### Finding the share of S replaced by Se that gives ZnS (zinc blende) a chosen volume per atom

The question here is at which share of S replaced by Se the volume per atom of ZnS (zinc blende) reaches 20.11 Å³, within 0.20 Å³. I answered it with PBE calculations in GPAW. The set of possible settings is 0, 25, 50, 75 and 100 %, and no others can be run.

I started at 50 %. This gives 21.75 Å³. The first result is too high. It is not yet clear which way to go. To find out, a run at 100 % follows. It gives 23.48 Å³.

A linear estimate from the last two runs puts the target near 3 %. The closest setting I can use is 0 %. The result there is 20.13 Å³. The result matches 20.11 Å³ within the tolerance. So the search stops after three runs.